# Selection from crystals that contain magnesium by elastic constant C44

Which of 9 crystals that contain magnesium has an elastic constant C44 of 40.8 GPa, within 1.0 GPa, is examined here with SevenNet-0 in SevenNet, the elastic constant C44 being calculated for one candidate at a time.

The mean nearest-neighbour distance of each candidate, known from earlier calculations, is listed in the following table.

```
candidate   structure  mean nearest-neighbour distance (Å)
Ca2MgSbN       P4/mmm                               2.5052
MgCdPt4           P-6                               2.8306
Mg7HgTe2S6       P3m1                               2.5129
Mg4CdS5           R3m                               2.4753
Ca2MgAsN       P4/mmm                               2.4472
MgFeGe          P-62m                               2.5415
Mg3Bi2          Pn-3m                               2.9721
Mg2Cu3O5          R3m                               1.9705
MgSiO3            R-3                               1.8272
```

Earlier results for crystals that contain magnesium show that those with a larger mean nearest-neighbour distance mostly have a lower elastic constant C44. This trend was used to guide the choice of candidates.

For MgSiO3, the first crystal calculated, the elastic constant C44 comes out as 86.2 GPa. This result is too high, so a crystal with a larger mean nearest-neighbour distance is taken next: Ca2MgSbN, with a mean nearest-neighbour distance of 2.5052 Å. It gives 42.5 GPa. A straight-line estimate through the latest two results gives a mean nearest-neighbour distance of about 2.5316 Å. Of the candidates not yet calculated, MgFeGe lies nearest, at 2.5415 Å, and yields 41.3 GPa. With 41.3 GPa, MgFeGe meets the target, after three runs in total.